Using VASP at the PBE0 level, we looked for a crystal among 15 crystals that contain gallium whose band gap is 2.750 eV, within 0.070 eV, one calculation at a time. Relaxation of the structures had been done with r2SCAN ahead of these runs. Known values of the mean atomic mass for the candidates are as follows.

```
candidate	mean atomic mass (u)
GaInAu2S4 (I-42m)	88
Ga4In2As3P3 (Cm)	69
GaP (zinc blende)	50
Al3GaP4 (Cm)	34
AlGaIn3As3P2 (Cm)	73
GaInCu2O4 (P2/m)	47
AlGa2InP4 (P3m1)	51
GaBiTeS2 (Imm2)	94
AlGaIn6Te8 (Amm2)	113
AlGaIn4Sb6 (Cm)	107
Al3GaAs3P (Pm)	51
GaIn3Te4 (Cmcm)	116
Ga2SbAs (Pmn2_1)	84
GaCuW2O8 (P2)	52
Y3ScGa2N6 (C2/m)	45
```

Among earlier results for crystals that contain gallium, those with a higher mean atomic mass mostly have a smaller band gap, which guides the choice here.

We began with AlGa2InP4, which gives 2.561 eV. That is too low, so next is a crystal with a lower mean atomic mass: Y3ScGa2N6, at 45 u. It gives 2.735 eV. This crystal matches the target of 2.750 eV, and the search stops.